The minimum direct gap of Si5GeN8 (Cc) is to reach 4.5 eV, within 0.1 eV, by a suitable choice of biaxial strain in the (001) plane. Calculations with r2SCAN in GPAW find it. Runs are possible only at -1, 0, +1 and +2 %.

Run 1, at 0 %, gives 5.0 eV. One run above the target fixes no direction, so a second is made at +1 %, giving 4.8 eV.

A straight line through the last two runs reaches the target at about +2.5 %. The nearest available setting is +2 %, which gives 4.5 eV. This matches 4.5 eV within the tolerance, which ends the search.